Question: which of these 8 crystals of space group R3m reaches a transverse speed of sound of 3.01 km/s, within 0.07 km/s? I answer it by calculating candidates one by one with MACE-MPA-0 in MACE 0.3.16.

From earlier calculations, the candidates have the following volumes per atom.

\begin{tabular}{lr}
\hline
candidate & volume per atom (Å³) \\
\hline
Ga5AsP3N & 19.49 \\
Co2NiPt & 12.53 \\
NaSbTeSe & 29.56 \\
AlIn3Sb3N & 28.00 \\
Zn2Cd2HgS5 & 23.95 \\
TiCrSiN & 11.41 \\
Mg5SeS4 & 24.05 \\
Al5P4N & 18.65 \\
\hline
\end{tabular}

I choose using a trend from earlier results for crystals of space group R3m: where the volume per atom is larger, the transverse speed of sound is mostly lower. I begin with Al5P4N and get a transverse speed of sound of 4.04 km/s. The result is above the target. Next I try NaSbTeSe, whose volume per atom is larger (29.56 Å³), and obtain 1.72 km/s. A linear estimate from the last two results gives a volume per atom of about 23.49 Å³. The closest remaining candidate is Zn2Cd2HgS5 (23.95 Å³), which yields 1.94 km/s. Since that falls short, I pick Ga5AsP3N, with the smaller volume per atom of 19.49 Å³. Its result is 2.75 km/s. I made four runs in total. Taken together with the guiding rule, they narrow the volume per atom of the wanted crystal to the range between 18.65 Å³ and 19.49 Å³. Among the candidates still untried, none has a volume per atom there, so I end the search without a result. The closest value was 2.75 km/s, for Ga5AsP3N.